### InAlN2 (Pmn2_1): setting the lattice parameter a by pressure

The question is which pressure brings the lattice parameter a of InAlN2 (Pmn2_1) to 3.291 Å, within 0.002 Å. Calculations with PBE in VASP answer it. Runs are possible only at 0, 1.5, 3, 4.5 and 6 GPa.

The search starts at 0 GPa. The result is 3.323 Å. So far the result is too high. Since pressure usually shortens the lattice parameters, the next setting is 1.5 GPa. It gave 3.312 Å. The linear estimate from the last two runs is about 4.4 GPa. The closest setting on offer is 4.5 GPa. The result is 3.291 Å. The value falls inside the tolerance. The search took three runs in all.